A band gap of 1.23 eV, to within 0.10 eV, is wanted from among 11 crystals that contain magnesium. The band gap is worked out in SIESTA with vdW-DF-cx, one crystal at a time. The structures used here were relaxed in advance at the r2SCAN level. Known in advance for every candidate is its mean atomic mass, given here.

```
candidate,mean atomic mass (u)
Mg2Zn3SeS4 (I-4m2),45.2
MgCu4Sn (F-43m),66.2
MgSnO3 (R32),38.2
Mg2Cd2HgSe5 (C2),86.9
Mg2Cu2SnSb (Pmn2_1),69.4
Mg4NiO5 (C2/m),23.6
Mg2Cd2HgTeSe4 (C2),91.8
Mg2Cd2HgTe2Se3 (P1),96.6
MgZn5O6 (C222),37.3
Mg2ZnCd3O6 (P2/m),45.6
MgGe3O7 (C2),32.2
```

For crystals that contain magnesium, earlier results link a higher mean atomic mass with a smaller band gap in most cases. That trend steers the choice of candidate.

1. Starting with MgGe3O7, the result is 2.76 eV.
2. Too high. The next candidate should have a higher mean atomic mass, so MgCu4Sn (66.2 u) is tried. It gives 0.00 eV.
3. A straight line through the last two results puts the target at a mean atomic mass of about 51.0 u. Of those left, Mg2ZnCd3O6 comes nearest (45.6 u) and gives 0.24 eV.
4. Below the target, so the search moves to a lower mean atomic mass. MgZn5O6, with 37.3 u, gives 1.22 eV.

This is the crystal that was looked for, so the search ends here.